**The minimum direct gap of crystals that contain tellurium: locating a target value**

Calculations with r2SCAN in the unnamed plane-wave code are used to search 10 crystals that contain tellurium for one with a minimum direct gap of 1.24 eV, within 0.08 eV. Only one candidate is calculated at a time.

For all candidates, the mean atomic mass is known in advance. The values are as follows.

```
candidate           mean atomic mass (u)
Ca2AlAgTe4 (I-42m)                  90.7
MgCd5Te6 (P3m1)                    112.7
Pb8Te4SeS3 (R-3m)                  146.4
Cd3HgTeS3 (Cm)                      95.2
CdTe (R3m)                         120.0
Mg3CdTe4 (P-43m)                    87.0
Al2TeSeS (Cc)                       58.5
PtPb3Te2Se2 (Pm)                   153.7
Mg3TeS2 (P3m1)                      44.1
Pb3Te2S (P-3m1)                    151.5
```

Among crystals that contain tellurium, a higher mean atomic mass has mostly been found to go with a smaller minimum direct gap. The choice of candidates is guided accordingly. A first calculation is made for Mg3TeS2, giving 1.94 eV. Since the result exceeds the target, the next candidate should have a higher mean atomic mass. Mg3CdTe4 is chosen (87.0 u), and 2.41 eV is obtained. The outcome for Mg3CdTe4 moves away from the target, so the mean atomic mass is seen to be an imperfect guide. The search is continued with the remaining candidates. As the result is too high, Pb8Te4SeS3 is taken next, its mean atomic mass of 146.4 u being higher. The calculation gives 0.87 eV. If the last two results are joined by a straight line, the target corresponds to a mean atomic mass of roughly 132.1 u. Among those not yet calculated, CdTe (120.0 u) is nearest, and the result is 1.20 eV. This crystal meets the target within the tolerance, and no further candidates are examined after four runs.